Density of TaWC2 (R-3m) as a function of biaxial strain in the (10-10) plane

Target: density of TaWC2 (R-3m) equal to 15.40 g/cm³ (tolerance 0.04 g/cm³). Varied: biaxial strain in the (10-10) plane. Method: PBE, VASP. The data set contains runs at -4.5, -3, -1.5 and 0 % and at no other settings.

Run 1: -4.5 %, result 15.67 g/cm³. Value so far: too high. Physically, stretching a crystal usually lowers its density. The search therefore moves to -3 %, with the result 15.41 g/cm³. This is within the tolerance, and the search ends.